**Finding the strain along the line at right angles to a shortest lattice vector under uniaxial stress that gives GeS (single layer) the wanted minimum direct gap**

Using FLEUR with LDA, I searched for the strain along the line at right angles to a shortest lattice vector under uniaxial stress at which the minimum direct gap of GeS (single layer) comes to 1.388 eV, within 0.008 eV. These runs start from structures that PBEsol had already relaxed. Calculations were possible at -1.2, 0, +1.2 and +2.4 %, and at no other settings.

First run at 0 %: 1.438 eV. The value is above the target, but one run says nothing about the slope. A second run at −1.2 % gives 1.383 eV. Close enough to the target of 1.388 eV. Done after two runs.